The density of CdHgS2 (P3m1) depends on the strain along [0001] under uniaxial stress. Which strain along [0001] under uniaxial stress gives 5.888 g/cm³, within 0.004 g/cm³? PBE calculations in SIESTA are used to find out. Runs are available only at -2, -1, 0, +1 and +2 %.

At +2 %, the first run gives 5.823 g/cm³. The value is too low, and stretching a crystal usually lowers its density. So +1 % comes next. It gives 5.843 g/cm³.

The last two runs, joined by a straight line, point to about −1.3 %. The closest available setting is −1 %, which gives 5.886 g/cm³. This meets the target of 5.888 g/cm³. No further runs.